## Screening films that contain antimony for a given electron affinity

The question is which of 12 films that contain antimony has an electron affinity within 0.03 eV of 4.00 eV. PBE calculations in VASP are done for one candidate at a time.

The table below lists the band gap of each candidate, taken from earlier calculations.

```
candidate	crystal structure	film	band gap (eV)
Al3Ga2Sb3As2(010)	Cm	4.3 Å	1.5
Sb4Te3Se3(010)	C2/m	4.1 Å	1.5
Al2InSbP2(010)	–	12 Å, Sb at the surface	0.3
AlIn2Sb3(100)	I-4m2	6.9 Å	0.2
Al2SbP(11-20)	R3m	8.3 Å	0.9
In6BiSb2AsP2(100)	–	9 Å, Bi at the surface	0.2
In3Sb2As(100)	Imm2	9.2 Å	0.7
AlInBiSb(11-20)	R3m	9.2 Å	0.6
Al4SbAsP2(11-20)	R3m	4.1 Å	1.9
AlGa2Sb2As(010)	Imm2	4.3 Å	1.1
Ga4InSb5(11-20)	R3m	6.7 Å	0.2
InSb(110)	zinc blende	11.7 Å	0.5
```

Earlier results for films that contain antimony show that those with a larger band gap mostly have a smaller electron affinity. This was used to guide the choice.

The first candidate is In3Sb2As(100), with an electron affinity of 3.95 eV.

Because the result is too low, AlInBiSb(11-20) is calculated next, as its band gap of 0.6 eV is smaller. It gives 3.85 eV.

Contrary to the rule of thumb, AlInBiSb(11-20) gives a value further from the target, so band gap is not the only factor. Because the result is too low, AlIn2Sb3(100) is calculated next, as its band gap of 0.2 eV is smaller. It gives 4.48 eV.

A straight line through the last two results puts the target at a band gap of about 0.5 eV. Of the crystals left, InSb(110) comes nearest, at 0.5 eV, and gives 4.03 eV.

Since the result agrees with 4.00 eV, this crystal is the one that was looked for.